### Finding the share of Zn replaced by Mg that gives Zn3CdO4 (Pm) a target mean nearest-neighbour distance

Using MACE-MPA-0 in MACE, the share of Zn replaced by Mg was adjusted from run to run to bring the mean nearest-neighbour distance of Zn3CdO4 (Pm) to 2.0100 Å, within 0.0006 Å. The available settings are limited to 0, 33.3, 66.7 and 100 %.

A first calculation at 100 % returns 2.0088 Å. An undershoot at the very first run, which used the outermost setting, leaves a single direction open. Moving one step in that direction, to 66.7 %, gives 2.0102 Å. This is within the tolerance of the target, so the search ends here. Between the runs, an interpolated estimate for exactly 2.0100 Å is 71.5 %.